### Searching among crystals that contain gallium for a crystal with a set band gap

I search 15 crystals that contain gallium for a band gap of 1.259 eV, within 0.040 eV, calculating each candidate in turn with PBEsol+D3(BJ) in GPAW 26.7.0. The geometries come from a prior relaxation carried out with r2SCAN+D3(BJ).

The table below lists the mean atomic mass of each candidate, which is already known.

| candidate | structure | mean atomic mass (u) |
|---|---|---|
| GaAuSeS | Cm | 94 |
| Ga3InS4 | P3m1 | 57 |
| GaCuBr4 | P2/m | 75 |
| GaSe | P6_3mc | 74 |
| Ga4In2SeS5 | Cm | 62 |
| GaInS2 | P6_3mc | 62 |
| GaIn2SeS3 | P3m1 | 68 |
| GaSe | C2/m | 74 |
| Na2Ga2TeSe3 | P3m1 | 69 |
| Ga4In2Se3S3 | Cm | 70 |
| Ga2Ag2TeSe3 | P3m1 | 90 |
| Ga4Te2SeS | Cm | 81 |
| Ga3InSe4 | P2_1/m | 80 |
| Ga4Se3S | Cm | 68 |
| GaInTeSe2 | P3m1 | 94 |

Earlier results for crystals that contain gallium show that those with a higher mean atomic mass mostly have a smaller value of band gap. I use this to choose the next candidate. I start with GaIn2SeS3, which gives 0.000 eV. Too low, so I move to a lower mean atomic mass and pick Ga3InS4 (57 u). The result is 1.278 eV. This crystal meets the target, and I end the search.